# Finding the biaxial strain in the (001) plane that gives Ni4Pt4Si7Ge (Pm) a chosen volume per atom

This section determines the biaxial strain in the (001) plane that brings the volume per atom of Ni4Pt4Si7Ge (Pm) to 13.429 Å³ within 0.030 Å³. The calculations use PBE in VASP 6.6.1. The calculations cover only the settings -3.6, -2.4, -1.2 and 0 %.

We start the search at 0 %, which gives 14.021 Å³. The value so far is too high. Since stretching a crystal usually gives it more volume, the next run moves to -2.4 %, which gives 13.613 Å³. From a linear estimate through the last two points, the target lies at about -3.5 %. At -3.6 %, the closest available setting, the calculation gives 13.431 Å³. With this value inside the tolerance, the search stops. It takes three runs in all.

The table below collects the runs just described and keeps the order in which they were carried out.

| strain (%) | volume per atom (Å³) |
|---|---|
| 0 | 14.021 |
| -2.4 | 13.613 |
| -3.6 | 13.431 |